So, for Ba2SrTi3O9 (Cm): which biaxial strain in the (001) plane brings its band gap to 2.16 eV, to within 0.01 eV? We'll work it out with PBEsol, using GPAW 26.7.0. The atomic positions and cells were relaxed with r2SCAN first. We can only run it at -1, -0.5, 0, +0.5 and +1 %, so those are the settings to pick from.

We start at 0 % and get 2.13 eV.

We're under the target. To see which way things go, we try +1 %, and that gives 2.21 eV.

From a straight line through the last two runs, the target should be around +0.38 %. We run at +0.5 %, the nearest available setting, and get 2.16 eV.

This result meets the target within the tolerance, and with three runs made, we're finished.

Here are all the runs from above, in the order we did them.

```
strain (%)  band gap (eV)
0                    2.13
1                    2.21
0.5                  2.16
```